Search among crystals that contain gallium for a crystal with a prescribed minimum direct gap

The search concerned 8 crystals that contain gallium. A minimum direct gap of 2.719 eV, with a tolerance of 0.100 eV, was to be found, and the candidates were calculated one at a time at the PBEsol level with SIESTA. The crystal structures had been relaxed beforehand with PBE.

The table below gives the previously known mean atomic mass of each candidate.

| candidate | mean atomic mass (u) |
|---|---|
| GaAsO4 (P3_121) | 34.8 |
| AlGa5P6 (P3m1) | 46.8 |
| LuAlGaInO6 (Cm) | 48.2 |
| YGa3N4 (R-3m) | 44.3 |
| TaGaSn2O6 (P4/mmm) | 58.4 |
| Sc2AlGaO6 (R3) | 28.3 |
| LiGaInCuO4 (P3m1) | 39.9 |
| GaPO4 (P3_121) | 27.4 |

Earlier results for crystals that contain gallium show that those with a higher mean atomic mass mostly have a smaller minimum direct gap. This is used to guide the choice of candidates.

A first calculation for GaPO4 gave 4.386 eV. Since the last result was too high, a candidate with a higher mean atomic mass was taken. For LiGaInCuO4 (39.9 u), 0.652 eV was obtained. A linear estimate from the last two results indicated a mean atomic mass of about 33.0 u. The nearest remaining candidate, GaAsO4 (34.8 u), yielded 2.965 eV. The search was ended without a match. From the results obtained so far and the rule by which the search was guided, the mean atomic mass of the wanted crystal is expected to lie between 34.8 u and 39.9 u, but none of the untried candidates falls in that interval. The closest result was obtained for GaAsO4, with 2.965 eV.